A band gap of 1.91 eV is wanted, within 0.08 eV. The candidates are 15 crystals of space group P3m1 that contain selenium. Each is calculated in turn, with r2SCAN in VASP. The crystal structures were relaxed beforehand with PBE. This is a different method. The candidates are listed below, with their known mean atomic mass.

```
candidate   mean atomic mass (u)
ZnCdSe2                       84
Mg3Cd3SeS5                    54
Zn4Te2SeS                     78
ZrTaNbSe6                     93
Zn2SeS                        60
Hg6TeSe2S3                   132
MgZn3Se4                      67
Mg6SeS5                       32
Cd6TeSe2S3                    88
HgSbSe2                      120
SnPb2SeS2                    113
Cu3Se2S                       63
CaTiSeO2                      40
Zn6SeS5                       53
NaLiNbSe2                     56
```

For crystals of space group P3m1 that contain selenium, earlier results indicate that a higher mean atomic mass mostly goes with a smaller band gap. The candidates are chosen with this in mind.

1. A first calculation is made for SnPb2SeS2. It gives 0.36 eV.
2. The value is too low. The next candidate, MgZn3Se4, has a lower mean atomic mass (67 u). For it, 1.92 eV is obtained.

The search ends with MgZn3Se4. Its result, 1.92 eV, meets the target of 1.91 eV. The total is two runs.